A target minimum direct gap among crystals that contain sulfur

Among 12 crystals that contain sulfur, we seek one with a minimum direct gap of 1.82 eV, allowing a deviation of 0.05 eV. Each candidate is calculated separately with HSE06@PBE, using GPAW 26.7.0. The crystal structures used here had already been relaxed with PBE+D3(BJ) before these calculations were run.

The known mean atomic masses of the candidates are given in the table that follows.

\begin{tabular}{lrr}
\hline
candidate & structure & mean atomic mass (u) \\
\hline
W2SeS3 & P-6m2 & 90.5 \\
Bi2S2O & P4/nmm & 99.6 \\
Pt2SnS6 & P-31m & 77.9 \\
Mo2TeS3 & P-3m1 & 69.3 \\
AgSO3 & P2\_1/m & 37.6 \\
BiSeS & C2/m & 106.7 \\
Hg3SeS2 & C2 & 124.1 \\
ZnS & P6\_3/mmc & 48.7 \\
AlAsSe2S2 & P-4 & 54.0 \\
InBi2SbS6 & Cm & 84.7 \\
W2TeS3 & P-3m1 & 98.6 \\
HfS3 & P2\_1/m & 68.7 \\
\hline
\end{tabular}

For crystals that contain sulfur, earlier results show that the mean atomic mass and the minimum direct gap mostly move in opposite directions, with a higher mean atomic mass usually meaning a smaller minimum direct gap. This pattern guided which candidates were tried. The search starts with AlAsSe2S2, whose minimum direct gap comes out at 1.96 eV. Being above the target, this calls for a higher mean atomic mass. The next candidate is therefore HfS3, whose mean atomic mass of 68.7 u leads to 2.04 eV. The result for HfS3 moved away from the target, against the rule of thumb, which shows that the mean atomic mass is not all that matters. The search continues from here. To bring the value down, the search turns to Pt2SnS6, which has a higher mean atomic mass of 77.9 u. Its result is 1.61 eV. Drawing a straight line through the two most recent results places the target near a mean atomic mass of 73.4 u. The nearest remaining candidate is Mo2TeS3 (69.3 u), which yields 1.81 eV. This crystal is the one that was looked for, and the search stopped here.